Among 9 sheets that contain platinum, one is sought with an interlayer binding energy of 0.2644 J/m², within 0.0200 J/m². Since each interlayer binding energy must be calculated with PBE+D3(BJ) in GPAW 26.7.0, the candidates are taken one by one.

For each candidate, the layer spacing has already been calculated. These values are collected in the following table.

| candidate | form | layer spacing (Å) |
|---|---|---|
| PtS2 | turned 180°, S over a deeper S | 5.1469 |
| Pt2TeS | parallel, S over Pt | 6.8404 |
| PtSeS | turned 180°, Se over S | 6.1233 |
| PtO2 | parallel, O over O | 4.8515 |
| PtTeSe | turned 180°, Te over Te | 5.3218 |
| PtBrCl | parallel, Br over Br | 5.0855 |
| PtSe2 | parallel, Se over Pt | 5.5791 |
| PtTe2 | turned 180°, Te over Pt | 5.4542 |
| NiPtSe2 | turned 180°, Se over Ni | 6.3978 |

Earlier results for sheets that contain platinum show that those with a larger layer spacing mostly have a higher interlayer binding energy. This guides the choice of the next candidate. The search opens with Pt2TeS. Its interlayer binding energy is 0.6842 J/m². The result exceeds the target. The next candidate therefore has a smaller layer spacing: PtS2 (5.1469 Å), which gives 0.4651 J/m². Too high. We move to a smaller layer spacing and take PtO2, whose layer spacing is 4.8515 Å. The result is 0.2740 J/m². The result falls within the tolerance, and the search among the crystals stops here after three runs.